Calculations with PBEsol+D3(BJ) in GPAW were used to find the strain along [001] under uniaxial stress at which SnGeSiC (Pmn2_1) attains a mean nearest-neighbour distance of 2.071 Å, within 0.001 Å. Calculations can be performed only at the following settings: -2, -1, 0, +1 and +2 %.

Initially, a value of 2.064 Å was obtained at -2 %. Because stretching a crystal usually moves its atoms apart, a value that is too low indicates on which side the next setting should lie. Accordingly, -1 % was tried, with a result of 2.067 Å. A straight line through the last two runs reaches the target at about +0.3 %. The nearest available setting, 0 %, gave 2.069 Å. According to a straight line through the two latest results, the target lies at about +1.0 %. At +1 %, the nearest possible setting, 2.071 Å was obtained. This lies within the tolerance, and the search was ended after four runs.